Among 12 bismuth-doped crystals, one is sought whose substitution energy equals 6.54 eV within 0.30 eV. Each candidate is calculated in turn with PBEsol in VASP 6.6.1. Values of the change in volume per atom for the candidates are known from earlier calculations and are collected below.

<table>
<tr><th>candidate</th><th>crystal structure</th><th>defect</th><th>change in volume (%)</th></tr>
<tr><td>Si2GeN4</td><td>Cc</td><td>Bi-doped, cell of 28 atoms</td><td>4.9</td></tr>
<tr><td>Si2GeSnO8</td><td>Pm</td><td>Bi-doped, cell of 48 atoms</td><td>1.8</td></tr>
<tr><td>AuSb2</td><td>Pa-3</td><td>Bi-doped, cell of 24 atoms</td><td>0.7</td></tr>
<tr><td>Si6SnC</td><td>R3m</td><td>Bi-doped, cell of 32 atoms</td><td>0.7</td></tr>
<tr><td>TaNb2CN2</td><td>P3m1</td><td>Bi-doped, cell of 24 atoms</td><td>3.7</td></tr>
<tr><td>CdSnSb2</td><td>R3m</td><td>Bi-doped, cell of 28 atoms</td><td>0.9</td></tr>
<tr><td>TaNbCN</td><td>Amm2</td><td>Bi-doped, cell of 24 atoms</td><td>4.1</td></tr>
<tr><td>SnSiO4</td><td>C222_1</td><td>Bi-doped, cell of 24 atoms</td><td>2.5</td></tr>
<tr><td>CoSbS</td><td>Pmn2_1</td><td>Bi-doped, cell of 24 atoms</td><td>0.9</td></tr>
<tr><td>K2CdSe2O6</td><td>R-3m</td><td>Bi-doped, cell of 44 atoms</td><td>2.4</td></tr>
<tr><td>HfTi3O8</td><td>Immm</td><td>Bi-doped, cell of 36 atoms</td><td>3.5</td></tr>
<tr><td>Si9Ge</td><td>I-4</td><td>Bi-doped, cell of 40 atoms</td><td>1.4</td></tr>
</table>

Among bismuth-doped crystals, a larger change in volume per atom has mostly gone with a higher substitution energy in earlier results, and the search makes use of this.

The calculation for Bi-doped CdSnSb2, the first candidate, gives 0.50 eV. Because the last result is too low, the search moves to a crystal with a larger change in volume per atom, namely Bi-doped TaNbCN (4.1 %). The result is 6.57 eV. With 6.57 eV, Bi-doped TaNbCN meets the target of 6.54 eV, after two runs in all.